The question is at which biaxial strain in the (001) plane the density of SnSiO4 (Cmmm) reaches 5.908 g/cm³, within 0.010 g/cm³. I answer it with r2SCAN+D3(BJ) calculations in VASP. My calculations are restricted to the settings 0, +0.8, +1.6 and +2.4 %, so I cannot evaluate any value in between.

I begin with a run at 0 % and obtain 5.948 g/cm³. So far the value is too high. It is known that stretching a crystal usually lowers its density. I therefore choose +0.8 % as the next setting and obtain 5.884 g/cm³. Result of the search: no setting qualifies. The target of 5.908 g/cm³ sits between the values from 0 % and +0.8 %, two neighbouring settings, and both miss the tolerance. The best I have is +0.8 %, at 5.884 g/cm³. A straight line through both results crosses 5.908 g/cm³ at about +0.50 %.